This section locates, by PBEsol calculations in Quantum ESPRESSO 7.5, the thickness of a film with (11-20) faces for which the electron affinity of CdTe (wurtzite) equals 3.64 eV within 0.02 eV. Calculations are available only at 6.9, 9.2, 11.5 and 13.8 Å.

We begin at 9.2 Å, which gives 3.77 eV. With the value too high and only one point available, the direction is unclear. A second run at 11.5 Å gives 3.88 eV. The last step went the wrong way, so we try 6.9 Å on the other side. This gives 3.65 eV. The target of 3.64 eV is thus met within the tolerance, and the search stops here.